Calculations with PBEsol, run in VASP 6.6.1, can tell us at which pressure the density of HfTi2NiSi4 (Pm) comes to 6.254 g/cm³, within a tolerance of 0.040 g/cm³. It helps to keep in mind that the calculations cover just 0, 5, 10, 15 and 20 GPa, and nothing beyond these settings.

We begin at 10 GPa, which gives 6.740 g/cm³. The value so far is too high. Since pressure raises the density, the next setting to try is 5 GPa, on the side this points to. It gives 6.509 g/cm³. A straight line through the last two runs reaches the target at about −0.5 GPa. The nearest available setting is 0 GPa, which gives 6.258 g/cm³. The target of 6.254 g/cm³ has now been reached closely enough, and the search finishes after three runs.